## Selection of a crystal with a specified density from crystals of space group C2/m

It was to be determined which of 8 crystals of space group C2/m has a density of 1.852 g/cm³ within 0.100 g/cm³. Candidates were calculated one after the other using the unnamed code at the r2SCAN+rVV10 level.

For all candidates, the mean atomic mass was known beforehand. The values are given below.

```
candidate  mean atomic mass (u)
NbTe2                    116.04
CoPS3                     37.22
Ti2SiN4                   25.69
CrCl3                     39.59
Ga2O3                     37.49
TeO3                      43.90
Nb2O5                     37.97
Mg                        24.30
```

Earlier results for crystals of space group C2/m show that those with a higher mean atomic mass mostly have a higher density. This is used to guide the choice of candidates.

1. TeO3 was calculated first, yielding a density of 5.392 g/cm³.
2. The value exceeds the target. Accordingly, Ti2SiN4, whose mean atomic mass is lower at 25.69 u, was calculated next and yielded 4.257 g/cm³.
3. A result above the target was obtained, so Mg was selected, having a lower mean atomic mass of 24.30 u. The calculation gave 1.784 g/cm³.

The target of 1.852 g/cm³ is thus met within the tolerance, and the search is concluded after three runs.